# Finding the strain along [110] under uniaxial stress that gives NaAu2 (cubic Laves) a chosen volume per atom

Our target is a volume per atom of 20.77 Å³ for NaAu2 (cubic Laves), with a tolerance of 0.01 Å³. The setting we vary is the strain along [110] under uniaxial stress, and each run uses PBE in VASP. In this workflow the setting can take the values -1.5, -0.75, 0, +0.75 and +1.5 % and nothing in between.

At 0 %, the first calculation gives 20.83 Å³. The current value is too high. Since stretching a crystal usually gives it more volume, the next setting has to lie on the side that corrects this, which is -1.5 %. It gives 20.71 Å³. A linear estimate based on the last two runs points to about -0.75 %. At -0.75 %, the closest setting available, we obtain 20.77 Å³. With 20.77 Å³ at -0.75 %, the target is met, after three runs.